This section finds the strain along [110] under uniaxial stress that gives In3Ru (P4_2/mnm) a density of 8.09 g/cm³. The tolerance is 0.01 g/cm³. PBE calculations in VASP are used. Runs are possible only at -3, -1.5, 0, +1.5 and +3 %.

The first run, at 0 %, gives 7.99 g/cm³. The value so far is too low. Since stretching a crystal usually lowers its density, the next setting is −3 %. It gives 8.09 g/cm³. This is within the tolerance, so the search ends.